# A search of crystals of space group P3m1 for a chosen effective hole mass

An effective hole mass of 0.345 mₑ, within 0.050 mₑ, is sought among 11 crystals of space group P3m1. The effective hole mass of each candidate is obtained separately from an LAK calculation in VASP 6.6.1. The following table gives, for each candidate, the band gap obtained in earlier calculations.

```
candidate  band gap (eV)
YScAlN3             0.95
YScO3               4.19
Al2In3BN6           1.17
In3BN4              0.51
HfTi2SiC4           1.20
AlIn2N3             0.94
InBN2               1.33
GaIn3N4             0.47
ZrSiC2              1.25
ScIn3N4             1.04
Sc2BN3              1.96
```

Among crystals of space group P3m1, a larger band gap has generally gone together with a larger effective hole mass in earlier results, which helps to decide which candidate to try. The crystal Sc2BN3 comes first, and its effective hole mass turns out to be 2.142 mₑ. Since the result lies above the target, the next candidate should have a smaller band gap. The crystal GaIn3N4, with 0.47 eV, gives 0.182 mₑ. The last two results, taken on a straight line, point to a band gap of about 0.59 eV, so In3BN4 is chosen, whose band gap of 0.51 eV is closest among those left. It gives 0.205 mₑ. To bring the result up, a crystal with a larger band gap is needed, and YScAlN3, with a band gap of 0.95 eV, gives 0.444 mₑ. Following a straight line through the last two results, the target should lie at a band gap of about 0.77 eV. The nearest candidate still available is AlIn2N3, with 0.94 eV, and it gives 0.430 mₑ. The search ends here without a match. Taken together, the results so far and the rule that guided the search place the band gap of the wanted crystal between 0.51 eV and 0.94 eV, yet none of the untried candidates falls in that range. The closest value found was that of AlIn2N3, at 0.430 mₑ.